This entry follows a search through 10 crystals of space group P6/mmm for a maximum zone-centre phonon frequency without LO shift of 197.7 cm⁻¹, within 30.0 cm⁻¹. Each candidate is calculated in turn with PET-OMAD-S, using UPET.

The table below gives the known mean atomic mass of each candidate.

```
candidate   mean atomic mass (u)
SrSi2                         48
TaGa2                        107
MoSeO6                        34
WO3                           58
ScB2                          22
BaScIr6Si4                   121
SrZn5                         69
TeSeO6                        38
YCu5                          68
ScNbB4                        30
```

Among crystals of space group P6/mmm, a higher mean atomic mass has mostly gone with a lower maximum zone-centre phonon frequency without LO shift in earlier results, and the search uses that as a guide.

A first calculation for TeSeO6 gives a maximum zone-centre phonon frequency without LO shift of 888.0 cm⁻¹. Since that is too high, we pick TaGa2, whose mean atomic mass is higher at 107 u. Its result is 222.9 cm⁻¹. This crystal is the one we were after, and the search ends.